Matching a desired volume per atom within crystals that contain manganese

From a pool of 10 crystals that contain manganese, one candidate at a time is calculated with PBEsol in Quantum ESPRESSO, with the goal of finding a volume per atom of 12.40 Å³ to within 0.40 Å³.

For each candidate, the mean atomic mass is available in advance and is shown below.

| candidate | mean atomic mass (u) |
|---|---|
| MnCdSe2 (P3m1) | 81.32 |
| Li2MnO2F (Cc) | 19.97 |
| MnFe3NiPt (Pm) | 79.37 |
| TiMn2MoO7 (Cm) | 33.24 |
| MnAsO3 (R3m) | 35.57 |
| MnFeCoNi (Pmmm) | 57.10 |
| MnAgPtGe (F-43m) | 107.63 |
| Mn2CoNi (P4/mmm) | 56.88 |
| Mn4FeNiB4 (C2/m) | 37.75 |
| La2MnCoSi2 (P-4m2) | 74.64 |

Previous results for crystals that contain manganese reveal a positive correlation: those with a higher mean atomic mass mostly exhibit a larger volume per atom. This informs the order of evaluation.

The search starts with La2MnCoSi2, yielding 19.30 Å³.

As this exceeds the target, a crystal with a lower mean atomic mass is chosen next: MnAsO3, with 35.57 u, which gives 12.49 Å³.

The target is reproduced within the tolerance, and this crystal is accordingly selected.